Among 10 crystals of space group P1, the search looks for a formation energy of -0.3722 eV/atom, within 0.0600 eV/atom. Each candidate is calculated in turn with PBEsol in Quantum ESPRESSO. The table gives the known mean atomic mass for every candidate.

```
candidate	mean atomic mass (u)
Sc4AlGa2BN8	29.3
Al2TeSe2	67.9
Al7GaP4N4	27.4
AuPtGe7Sn	101.9
Ga3In3As5P	79.9
ZrTi2Si3O12	25.7
Zr2HfSi3N8	39.8
TaNbTeSe7	95.4
W2MoTeO12	49.0
Zn6AlGa2BN8	37.9
```

Among crystals of space group P1, a higher mean atomic mass has mostly gone with a higher formation energy in earlier results, and the choice follows this.

For W2MoTeO12, the first candidate, the result is -1.7740 eV/atom. To bring the value up, TaNbTeSe7 follows, whose mean atomic mass of 95.4 u is higher. Result: -0.5296 eV/atom. Joining the last two results by a straight line points to a mean atomic mass of about 101.3 u. Among the rest, AuPtGe7Sn, at 101.9 u, is closest. Its result is -0.0541 eV/atom. After three runs, the search stops without a result. The results so far and the rule behind the search put the mean atomic mass of the wanted crystal between 95.4 u and 101.9 u. No untried candidate lies in that range. The closest result was TaNbTeSe7, with -0.5296 eV/atom.